## The strain along [0001] under uniaxial stress at which Zn2TeSe (P3m1) reaches a chosen density

The task is to find the strain along [0001] under uniaxial stress at which the density of Zn2TeSe (P3m1) reaches 5.201 g/cm³, within 0.006 g/cm³. We answer it with PBE calculations in VASP. Calculations are available only at 0, +1, +2 and +3 %, so the answer has to be chosen from among these settings.

We begin at 0 % and obtain 5.273 g/cm³. We know that stretching a crystal usually lowers its density. With the value so far too high, this tells us to continue with +1 %, and that run yields 5.243 g/cm³. Drawing a straight line through the last two results, we expect the target near +2.4 %. We therefore run at +2 %, the closest available setting, and obtain 5.213 g/cm³. This moved towards the target but fell short, so we go further, to +3 %, and obtain 5.183 g/cm³. Although 5.201 g/cm³ falls between the results for the neighbouring settings +2 % and +3 %, neither of them comes within the tolerance, so the search ends without a match. Of the two, +2 % comes closest with 5.213 g/cm³, and interpolating linearly between them puts the target near +2.4 %.

The following table gathers the runs from the steps above, kept in the sequence in which they were made.

| strain (%) | density (g/cm³) |
|---|---|
| 0 | 5.273 |
| 1 | 5.243 |
| 2 | 5.213 |
| 3 | 5.183 |